For 11 crystals that contain nitrogen, the band gap is computed candidate by candidate with r2SCAN in VASP until one reaches 4.738 eV within 0.200 eV. All structures had been relaxed with PBE prior to these calculations.

Prior values of mean atomic mass for every candidate are given in the table below.

| candidate | mean atomic mass (u) |
|---|---|
| Al4Ga4AsN7 (Pm) | 34.99 |
| W3Mo5N8 (Cm) | 71.46 |
| YSc2GaN4 (R3m) | 38.07 |
| Si5GeN8 (I-4) | 23.22 |
| Al6AsPN4 (Cm) | 26.98 |
| AlGa4N5 (Cm) | 37.59 |
| ScGaN2 (C2/m) | 35.67 |
| KNaPbN2 (P-4m2) | 59.46 |
| In2AgAuI2N2 (C2) | 102.04 |
| Si3N4 (I-43d) | 20.04 |
| MgSnN2 (P-6m2) | 42.76 |

For crystals that contain nitrogen, a smaller band gap is mostly found together with a higher mean atomic mass, according to earlier results. Candidates are chosen accordingly.

Starting with MgSnN2, the band gap is 0.000 eV.

The last value lies below the target. Moving to a lower mean atomic mass, Si3N4 (20.04 u) is calculated, and 4.655 eV is obtained.

As this result lies within tolerance of the target value, this crystal is the one sought.